The aim is to find, among 12 crystals of four elements, one with a minimum direct gap of 0.971 eV ± 0.200 eV. Candidates are calculated one by one with LAK in VASP. Structures were taken from an earlier relaxation with PBEsol. For each candidate, the mean atomic mass is known in advance. The values are:

```
candidate,structure,mean atomic mass (u)
CsHClF,Ima2,47.1
MgZnHgTe3,Imm2,112.2
VPb2BiO6,Pmm2,77.0
Al3Ga2SbAs4,R3m,64.2
Pb6Te2Se3S,Pm,147.3
Li4YTaO6,C2,32.8
Sr2LaTaO6,Pmm2,59.1
Na2TaNbO6,P4/mmm,41.6
Li6HS2I,C2,23.4
Al2In4Sb3As3,P3m1,91.9
In2BAsP2,I-4m2,62.9
NaIBr2O2,Cmcm,56.9
```

Earlier data on crystals of four elements show a trend. A higher mean atomic mass mostly comes with a smaller minimum direct gap.

The search begins with MgZnHgTe3. The calculated minimum direct gap is 1.317 eV. The result exceeds the target. We move to Pb6Te2Se3S, with a higher mean atomic mass of 147.3 u, and get 0.982 eV. This crystal is the one that was looked for.